Among 15 crystals that contain lead, one is wanted with a minimum direct gap of 2.712 eV, give or take 0.100 eV. The minimum direct gap comes from HSE06 calculations in the unnamed plane-wave code, run for one candidate at a time. All calculations start from structures that had already been relaxed with r2SCAN.

Below is the mean atomic mass of each candidate, known beforehand.

| candidate | mean atomic mass (u) |
|---|---|
| SrSn2PbO6 (P4/mmm) | 62.8 |
| Pb6SeS5 (P-6m2) | 123.5 |
| MgCdPb2P4 (I-4) | 84.4 |
| BaPb3O4 (I4mm) | 102.9 |
| ZrTiPb2O6 (Fm-3m) | 64.9 |
| CrPb2O5 (C2/m) | 68.3 |
| ZnSn2Pb3Te6 (C2/m) | 140.8 |
| MoPbO4 (I4_1/a) | 61.2 |
| SnPbSe2 (R-3m) | 121.0 |
| Ba2Ti3PbO9 (P-3m1) | 51.3 |
| SrZr2PbO6 (P4/mmm) | 57.3 |
| NiPbO2 (Cmcm) | 74.5 |
| ZrTi2Pb3O9 (Cmmm) | 63.5 |
| CdPb2Te2Se (I4/mmm) | 143.5 |
| HgPb3Se4 (R-3m) | 142.3 |

As a guide, earlier results show that crystals that contain lead with a higher mean atomic mass mostly have a smaller minimum direct gap. The first candidate is MgCdPb2P4, and its minimum direct gap comes out as 0.623 eV. Too low. Moving to a lower mean atomic mass, the next choice is Ba2Ti3PbO9 (51.3 u), which yields 3.448 eV. The last two results, joined by a straight line, suggest a mean atomic mass of about 59.9 u. Next is therefore MoPbO4, at 61.2 u, the nearest remaining candidate, giving 3.886 eV. This does not follow the rule of thumb: MoPbO4 moves away from the target. Other factors besides the mean atomic mass play a part, so more candidates are tried. To bring the value down, a crystal with a higher mean atomic mass is needed. NiPbO2, with a mean atomic mass of 74.5 u, gives 2.659 eV. So this is the crystal in question, and the search stops after four runs.